**Finding the right strain along [111] under uniaxial stress for a chosen Fermi velocity in MnNi (CsCl type)**

At which strain along [111] under uniaxial stress does the Fermi velocity of MnNi (CsCl type) reach 3.28 ×10⁵ m/s, within 0.01 ×10⁵ m/s? Calculations with PBEsol in GPAW can answer this. Runs were possible at a fixed set of settings only. These were -4.5, -3, -1.5 and 0 %.

The first run is at -1.5 %. It gives 3.41 ×10⁵ m/s.

The result is above the target. We need a second point to learn the direction. At 0 %, we get 3.46 ×10⁵ m/s.

Fitting a straight line to the last two runs gives about -5.4 %. So the next run is at -4.5 %. It gives 3.28 ×10⁵ m/s.

The target is reached, and the search ends after three runs.